## Setting the mean nearest-neighbour distance of ZnCuSe2 (R3m) by biaxial strain in the (0001) plane

The mean nearest-neighbour distance of ZnCuSe2 (R3m) depends on the biaxial strain in the (0001) plane. Target: 2.3884 Å, tolerance 0.0020 Å. Each run is an r2SCAN calculation in VASP 6.6.1. The run grid is fixed at -2, -1, 0, +1 and +2 %. Points between these settings cannot be run.

The first run is at +2 %. It gives 2.4157 Å. It is known that stretching a crystal usually moves its atoms apart. The value is too high, so +1 % is the next setting. It gives 2.4059 Å.

A linear estimate puts the target near -0.8 %. The run at -1 %, the nearest available, gives 2.3872 Å. This is within the tolerance. The search ends after three runs.